# Crystals of space group I-4: picking a crystal by its minimum direct gap

Among 13 crystals of space group I-4, you look for a minimum direct gap of 1.58 eV, with a tolerance of 0.10 eV. The calculations run one by one in VASP with PBEsol.

For each candidate we already know the volume per atom from previous calculations, as the table shows.

| candidate | volume per atom (Å³) |
|---|---|
| Cu2ZnSnS4 | 19.4 |
| ZnAlGaSe4 | 23.6 |
| ZrHfSi2O8 | 9.7 |
| LiLaMo2O8 | 13.1 |
| Zn2SiSnP4 | 20.5 |
| AlInCu2Se4 | 22.7 |
| Be2SiSnP4 | 18.0 |
| NaLaHfSnO6 | 13.0 |
| VAlS4 | 22.2 |
| KLaAu4O8 | 14.0 |
| AlGaAg2S4 | 20.8 |
| Na2BeSnS4 | 22.1 |
| LiH2N | 7.7 |

For crystals of space group I-4, previous calculations show that volume per atom and minimum direct gap mostly move in opposite directions. A larger volume per atom thus points to a smaller minimum direct gap, and we choose accordingly. You start with Cu2ZnSnS4, which gives 0.15 eV. Since the value falls short of the target, KLaAu4O8 comes next, with a smaller volume per atom of 14.0 Å³. It gives 1.65 eV. The value is close enough to 1.58 eV, so this crystal is the answer.